At which biaxial strain in the (0001) plane does the minimum direct gap of Al2SeS (P-6m2) come to 2.22 eV, within 0.03 eV? Calculations with revPBE+D3(BJ) in PySCF answer this. The crystal structures were relaxed beforehand with a different method, PBE+D3(BJ). Runs are available only at the following settings: 0, +0.8, +1.6 and +2.4 %.

At +1.6 %, the first result is 2.03 eV.

With the value too low and no direction yet known, the next setting is +0.8 %. Result: 2.22 eV.

This is within tolerance of the target, and the search ends.